### Finding the shear strain between [0001] and [1-100] that gives CdS (wurtzite) a chosen band gap

For CdS (wurtzite), the question is at which shear strain between [0001] and [1-100] the band gap reaches 0.98 eV, within 0.01 eV. Calculations with PBEsol in VASP answer it one run at a time. The calculations can only be carried out at a fixed set of settings, namely 0, +2.25, +4.5 and +6.75 %.

The first run, at 0 %, gives 1.09 eV.

The first run already used a setting at one end of the available range, and its result came out too high. That leaves only settings on one side to try, so the next run uses +2.25 %. It gives 1.06 eV.

A straight line through the last two runs reaches the target at about +8.2 %. The nearest available setting is +6.75 %, which gives 0.98 eV.

This is close enough to the target of 0.98 eV, so the search stops after three runs.